Goal: find which of 10 crystals that contain zinc has a maximum zone-centre phonon frequency without LO shift of 326 cm⁻¹, within 6 cm⁻¹. We calculate the maximum zone-centre phonon frequency without LO shift one candidate at a time with Stillinger-Weber in LAMMPS. Earlier calculations give the bulk modulus for all candidates, collected in this table.

| candidate | bulk modulus (GPa) |
|---|---|
| Zn4SeS3 (P3m1) | 83.86 |
| Zn2Hg3Te4Se (Imm2) | 47.80 |
| Zn3Hg2Se3S2 (R3m) | 68.00 |
| Zn3Cd2Te3Se2 (R3m) | 54.91 |
| ZnHg3TeSe2S (Amm2) | 57.50 |
| Zn4CdSeS4 (R3m) | 80.89 |
| ZnHg4Se3S2 (Imm2) | 61.24 |
| ZnHg2Te2S (Imm2) | 55.06 |
| Zn4TeSeS2 (Pmm2) | 86.67 |
| Zn3HgTe2SeS (P3m1) | 75.38 |

Earlier results for crystals that contain zinc show that those with a higher bulk modulus mostly have a higher maximum zone-centre phonon frequency without LO shift, which helps pick the next candidate.

1. We started with Zn3Hg2Se3S2. Its maximum zone-centre phonon frequency without LO shift comes out at 427 cm⁻¹.
2. Too high, so we chose Zn2Hg3Te4Se, with a lower bulk modulus of 47.80 GPa. It gives 269 cm⁻¹.
3. A straight line through the last two results puts the target at a bulk modulus of about 55.09 GPa. Of those left, ZnHg2Te2S (55.06 GPa) is closest, and it gives 406 cm⁻¹.
4. From a straight line through the last two results, we'd want a bulk modulus near 50.82 GPa. Zn3Cd2Te3Se2 comes nearest (54.91 GPa) and gives 300 cm⁻¹.

Stopping the search for now, with the target of 326 cm⁻¹ not reached. Based on the rule behind the search and the results in hand, the crystal would need a bulk modulus in the range 54.91 GPa to 55.06 GPa, and none of the remaining candidates is in that range. The closest value came from Zn3Cd2Te3Se2: 300 cm⁻¹.